The search covers 12 crystals of space group P1 and seeks a lattice parameter b of 6.6739 Å, within 0.0900 Å, using PBE+D3(BJ) in the unnamed code for one candidate after another.

Below, the table shows the mean atomic mass of each candidate, available beforehand.

| candidate | mean atomic mass (u) |
|---|---|
| Sb8Te6Se5S | 108.3 |
| TaNbBr5Cl3 | 78.0 |
| TeSe5 | 87.1 |
| PtSeS | 102.0 |
| Te7Se5 | 107.3 |
| GaIn2Se3 | 89.4 |
| Si2Se3S | 54.2 |
| Nb3WSe4S4 | 75.6 |
| Bi6Sb2Te10SeS | 144.2 |
| Nb2Br3Cl5 | 60.3 |
| Nb3W5Se8S8 | 86.9 |
| Sb4Te3SeS2 | 101.3 |

Among crystals of space group P1, a higher mean atomic mass mostly goes with a larger lattice parameter b, according to earlier results. The search uses this to choose candidates.

1. The first result, for Si2Se3S, is 5.7518 Å.
2. Since the value lies below the target, the search picks TaNbBr5Cl3, whose mean atomic mass of 78.0 u is higher. It gives 7.0066 Å.
3. The last two results, joined by a straight line, point to a mean atomic mass of about 71.7 u. Nb3WSe4S4 (75.6 u) lies nearest and gives 6.6459 Å.

The crystal therefore fits the target, which ends the search.